# Which of the crystals that contain nitrogen has the wanted band gap

The goal is to find, among 11 crystals that contain nitrogen, a crystal whose band gap is 2.25 eV to within 0.20 eV. The band gap was computed with HSE06 in VASP, candidate by candidate. Structural relaxation was done separately, with PBEsol, before any of these values were calculated. Known mean atomic mass for all candidates:

| candidate | mean atomic mass (u) |
|---|---|
| Hf2N2O (I4/mmm) | 80.2 |
| Al7GaN8 (Pmm2) | 23.2 |
| Sc3GaIn2N6 (Pm) | 43.2 |
| Y3Al2InN6 (P3m1) | 43.3 |
| ZrNbNO3 (P2_1) | 41.0 |
| Al2InN3 (Immm) | 35.1 |
| In2SbN (P-4m2) | 91.4 |
| AlSb2P2N (P3m1) | 57.7 |
| YScGaN3 (Imm2) | 40.9 |
| YAl4BN6 (P3m1) | 24.3 |
| Y3Sc2B3N8 (Pm) | 31.3 |

Looking at earlier results for crystals that contain nitrogen, those with a higher mean atomic mass tend to have a smaller band gap. I used that to pick candidates.

The first calculation is for Al2InN3. It gives 3.81 eV.

Too high. Moving to a higher mean atomic mass, the next candidate is AlSb2P2N (57.7 u), which gives 0.00 eV.

From the last two results, a linear estimate gives a mean atomic mass of about 44.4 u. Of the remaining crystals, Y3Al2InN6 is nearest with 43.3 u. Its result is 2.23 eV.

This crystal fits 2.25 eV, which means the search is over after three runs.